### Screening crystals of two elements by effective electron mass

The question here is which of 9 crystals of two elements has an effective electron mass of 0.50 mₑ, within 0.02 mₑ. We calculate the effective electron mass one candidate at a time, with LAK in VASP.

The table below lists the minimum direct gap of each candidate, taken from earlier calculations.

\begin{tabular}{lr}
\hline
candidate & minimum direct gap (eV) \\
\hline
BaF2 (fluorite) & 7.04 \\
MgS2 (Pa-3) & 3.33 \\
SiC7 (P-43m) & 3.66 \\
Si3N4 (P6\_3/m) & 5.59 \\
Ge3C5 (P-43m) & 2.28 \\
MgS (wurtzite) & 4.59 \\
CdTe (zinc blende) & 1.12 \\
CdSe (wurtzite) & 1.26 \\
MgSe2 (Pa-3) & 2.56 \\
\hline
\end{tabular}

Previous results for crystals of two elements show effective electron mass mostly increasing with minimum direct gap, so the candidates are chosen with that in mind. We start with CdSe, which gives 0.11 mₑ. That is too low, so we move to a crystal with a larger minimum direct gap: MgS, at 4.59 eV. It gives 0.29 mₑ. We need to go up, so we try BaF2, whose minimum direct gap of 7.04 eV is larger. The calculation gives 0.50 mₑ. Since the value is within the tolerance, this is the crystal the search was meant to find.